The mean nearest-neighbour distance of HfN (rock salt) as we varied the share of Hf replaced by Ti

We wanted to find the share of Hf replaced by Ti at which HfN (rock salt) had a mean nearest-neighbour distance of 2.2416 Å, give or take 0.0070 Å. For that we ran PBEsol in VASP 6.6.1. Only the settings 0, 33.3, 66.7 and 100 % are admissible for the calculations.

The first run, at 66.7 %, gave 2.1258 Å. The value was below the target, but a single point did not show the direction, so we tried 33.3 % next and got 2.1933 Å. The linear estimate from the last two runs put the target at about 9 %, so we went to 0 %, the nearest available setting. That gave 2.2445 Å. That fell inside the tolerance, and we were done after three runs.